At what biaxial strain in the (0001) plane would the band gap of BaCaSb4O12 (P-31m) reach 3.20 eV, within 0.03 eV? Calculations with PBEsol in Quantum ESPRESSO 7.5 were used to find out. Only a fixed set of settings was available for the simulations: -1.6, -0.8, 0, +0.8 and +1.6 %.

The first run, at 0 %, gave 2.89 eV.

Since the result fell short and a single run said nothing about the direction, -1.6 % was tried next. It gave 3.20 eV.

With that, the target of 3.20 eV was met, and the search stopped.